### Identification of a crystal with a specified elastic constant C11 among crystals with the rock-salt structure

From a set of 14 crystals with the rock-salt structure, a crystal with an elastic constant C11 of 487.1 GPa, allowing a deviation of 20.0 GPa, is to be found. Each candidate is calculated individually in SevenNet 0.13.0 at the SevenNet-0 level. Earlier calculations provide the mean nearest-neighbour distance for each candidate. These values are collected below.

| candidate | mean nearest-neighbour distance (Å) |
|---|---|
| LaAs | 3.090 |
| SnSe | 3.029 |
| GeSe | 2.851 |
| RbCl | 3.356 |
| CaSe | 2.982 |
| TaC | 2.242 |
| CsCl | 3.497 |
| NbC | 2.252 |
| YS | 2.771 |
| YAs | 2.922 |
| PbTe | 3.284 |
| CdO | 2.392 |
| ZrAs | 2.740 |
| ZrGe | 2.754 |

The choice of candidates is guided by earlier results for crystals with the rock-salt structure, in which a larger mean nearest-neighbour distance mostly goes with a lower elastic constant C11. For LaAs, the first candidate, the calculated elastic constant C11 is 128.0 GPa. A smaller mean nearest-neighbour distance is sought in the next candidate because the last result lies below the target. This leads to TaC, with 2.242 Å, which gives 619.2 GPa. From the last two results, a linear estimate points to a mean nearest-neighbour distance of roughly 2.470 Å. Among those left, CdO is closest with 2.392 Å. It returns 187.3 GPa. A linear estimate from the last two results places the target near a mean nearest-neighbour distance of 2.288 Å. The closest remaining candidate is NbC, at 2.252 Å, which yields 591.3 GPa. The search was concluded without a match after four runs. Based on the results obtained and the rule used to guide the search, the sought crystal is expected to have a mean nearest-neighbour distance between 2.252 Å and 2.392 Å, but none of the untried candidates falls within this range. The closest result was obtained for NbC, with 591.3 GPa.